The elastic constant C12 of crystals of space group I4_1md compared with a target value

Among 13 crystals of space group I4_1md, the question is which has an elastic constant C12 of 175 GPa, within 8 GPa. To answer it, candidates are calculated in turn with MACE-MPA-0 in MACE.

The following table collects the formation energy of the candidates from earlier calculations.

```
candidate  formation energy (eV/atom)
WMoB2                           -0.47
TiSiO4                          -2.92
NbP                             -0.98
TiRuO4                          -2.11
TiMoN                           -0.88
ScTaO4                          -3.34
LaMgSi                          -0.45
MoAs                            -0.18
NbAs                            -0.65
IrSnO4                          -1.30
VMoB2                           -0.68
NbN                             -0.99
GePbO4                          -1.30
```

Earlier data on crystals of space group I4_1md show a tendency that helps here. Those with a higher formation energy mostly also have a higher elastic constant C12, and the next candidate is chosen accordingly.

We begin with NbAs. Its elastic constant C12 comes out as 145 GPa. Since the result lies below the target, we turn to a crystal with a higher formation energy. This is LaMgSi, at -0.45 eV/atom, and it gives 35 GPa. Contrary to the rule of thumb, LaMgSi takes the value further from the target. Clearly the formation energy is not the only factor, and we go on. Since the result lies below the target, we turn to a crystal with a higher formation energy. This is MoAs, at -0.18 eV/atom, and it gives 171 GPa. The search ends with this crystal, after three runs.